At what pressure does the lattice parameter a of ZnSe (rock salt) come to 5.2723 Å, within 0.0070 Å? Calculations with r2SCAN in VASP provide the answer. Only a fixed set of settings could be run, namely 0, 2, 4 and 8 GPa.

I began at 0 GPa, which gave 5.3168 Å.

It is known that pressure usually shortens the lattice parameters. Because the current value was too high, this pointed to 2 GPa as the next setting, and the run there gave 5.2754 Å. This is within the tolerance, so the search ended there after two runs.